The task: find, among 11 crystals that contain oxygen, a crystal whose minimum direct gap equals 9.13 eV to within 0.20 eV. DD-r2SCANH calculations in the unnamed plane-wave code handle one candidate at a time. A relaxation with r2SCAN provides the crystal structures used here. We start from the known mean atomic mass of all candidates:

\begin{tabular}{lr}
\hline
candidate & mean atomic mass (u) \\
\hline
BiVO4 (I4\_1/amd) & 53.99 \\
Ca2SiGeO6 (Fm-3m) & 27.69 \\
MgO (R-3m) & 20.15 \\
MgO (rock salt) & 20.15 \\
ZrO2 (I4\_1/amd) & 41.07 \\
Ba2SiGeO6 (Fm-3m) & 47.14 \\
ZrO2 (fluorite) & 41.07 \\
V2MoO8 (Cmm2) & 29.62 \\
La2MgSiO6 (R-3) & 42.62 \\
MgSiO3 (Cmcm) & 20.08 \\
Mg2SnO4 (Pbam) & 33.05 \\
\hline
\end{tabular}

Earlier results for crystals that contain oxygen show that those with a higher mean atomic mass mostly have a smaller minimum direct gap. We use this to guide the choice.

We start with MgO (R-3m), which gives 7.82 eV.

Since the value is too low, we choose MgSiO3, with a lower mean atomic mass of 20.08 u, and obtain 9.00 eV.

This meets the target 9.13 eV, so this crystal is the one we look for. The search ends after two runs.